The search concerns 9 crystals of space group Pa-3. The aim is to find one with a formation energy of -0.3398 eV/atom ± 0.0300 eV/atom, calculating the candidates one at a time with rev-vdW-DF2 in Quantum ESPRESSO 7.5. The table gives the known mean atomic mass for every candidate.

| candidate | mean atomic mass (u) |
|---|---|
| ReTe2 | 147.14 |
| RuS2 | 55.06 |
| TaS2 | 81.69 |
| NbS2 | 52.34 |
| SiSe2 | 62.01 |
| PdSe2 | 88.12 |
| WS2 | 82.65 |
| GaSb | 95.74 |
| NbTe2 | 116.04 |

Among crystals of space group Pa-3, a higher mean atomic mass has mostly gone with a higher formation energy in earlier results. The choice of candidates follows this. The search starts with GaSb, which gives -0.0500 eV/atom. The value lies above the target. Next comes TaS2, which has a lower mean atomic mass, namely 81.69 u, and gives -0.7850 eV/atom. By a linear estimate from the last two results, the target corresponds to a mean atomic mass near 90.20 u. PdSe2, with 88.12 u, is the closest remaining candidate and gives -0.2679 eV/atom. A linear estimate places the target at a mean atomic mass of about 87.23 u. Among those not yet calculated, WS2 comes closest with 82.65 u. It yields -0.3270 eV/atom. The result matches the target of -0.3398 eV/atom within the tolerance. This crystal is the one looked for.